The aim here is to find the pressure at which Ag2Te (F-43m) has a volume per atom of 23.96 Å³, within 0.04 Å³. The calculations use PBE in GPAW. Runs exist for 0, 0.5, 1 and 2 GPa and for no other settings.

The first run, at 0 GPa, gives 24.35 Å³.

So far the result is too high. We know that pressure lowers the volume per atom, so the search moves to 1 GPa. That run gives 23.96 Å³.

This lands within the tolerance around the target of 23.96 Å³, so no further runs are needed.